For 11 crystals that contain sulfur, the effective hole mass is calculated with PBE+D3 in GPAW, candidate by candidate, until one reaches 0.50 mₑ within 0.02 mₑ. Values of the minimum direct gap, known from earlier calculations, are available for every candidate:

```
candidate            minimum direct gap (eV)
In4Se3S (P3m1)                          0.36
Zn3CdSe2S2 (P3m1)                       0.81
Zn2TeS (R3m)                            0.36
Li2S (antifluorite)                     4.44
Ca2CdHgS4 (P3m1)                        0.99
Be2CdHgS4 (P3m1)                        1.19
SnSeS (P3m1)                            1.31
GaS (P6_3/mmc)                          1.51
GaInSeS (R3m)                           0.71
Ga4Te3S (P3m1)                          0.56
Al4Se3S (P3m1)                          2.12
```

Among crystals that contain sulfur, a larger minimum direct gap mostly goes with a larger effective hole mass, according to earlier results. This guides the choice of candidates.

For GaInSeS, the first candidate, the result is 0.25 mₑ. With the value too low, Al4Se3S follows, with a larger minimum direct gap of 2.12 eV. It yields 0.50 mₑ. This crystal is the one that was looked for, and the search ends after two runs.